This search covers 12 films with (110) faces, and the aim is an electron affinity of 3.177 eV within 0.100 eV. Candidates are calculated one by one with LDA in VASP. Earlier calculations give the band gap of each candidate, as listed below.

\begin{tabular}{lrrr}
\hline
candidate & crystal structure & film & band gap (eV) \\
\hline
ZrSnS4(110) & Imma & 10.2 Å & 1.099 \\
ZnSnP2(110) & I-42d & 7.9 Å & 0.555 \\
HfO2(110) & rutile & 13.5 Å & 3.554 \\
Si6PN5O3(110) & – & 14 Å, P at the surface & 1.865 \\
PbSe(110) & rock salt & 13.1 Å & 0.669 \\
In2Si2O7(110) & C2/m & 5.1 Å & 2.151 \\
AlAs(110) & zinc blende & 10.1 Å & 0.717 \\
Na2S(110) & antifluorite & 15.8 Å & 2.230 \\
In3AsP2(110) & – & 12 Å, As at the surface & 0.921 \\
ZrHfO4(110) & I4\_1/a & 5.3 Å & 2.800 \\
BP(110) & zinc blende & 7.9 Å & 0.387 \\
CdTe(110) & zinc blende & 11.4 Å & 1.257 \\
\hline
\end{tabular}

Among films with (110) faces, a larger band gap has mostly gone with a smaller electron affinity in earlier results. The choice of candidates follows this trend.

1. For In2Si2O7(110), the first candidate, the electron affinity comes out as 5.438 eV.
2. Too high. Next comes ZrHfO4(110), whose band gap is larger, at 2.800 eV, and its result is 2.602 eV.
3. This is too low, so a crystal with a smaller band gap is next: Na2S(110), with 2.230 eV. It gives 2.608 eV.

No remaining candidate has a band gap between 2.151 eV and 2.230 eV, which is where the results so far and the guiding rule put the wanted crystal. The search therefore ends without finding it. The nearest value was 2.608 eV, obtained for Na2S(110).